We want to know the pressure for which the lattice parameter a of Bi2Te (P4/nmm) comes to 3.864 Å within 0.002 Å. Calculations with PBE+D3(BJ), carried out in VASP 6.6.1, will tell us. Only 0, 0.5, 1, 1.5 and 2 GPa are available as settings for the runs, and any answer must be chosen from among them.

Our first run is at 0 GPa, and it comes out at 3.904 Å. Our current result is too high, and we know that pressure usually shortens the lattice parameters. This tells us which side of the range to search, and the next run, with 1 GPa, gives 3.883 Å.

If we draw a straight line through the two most recent results, it meets the target near 1.90 GPa. We therefore run at 2 GPa, the closest setting we can use, and get 3.864 Å. That is close enough to the target of 3.864 Å, and the search stops after three runs.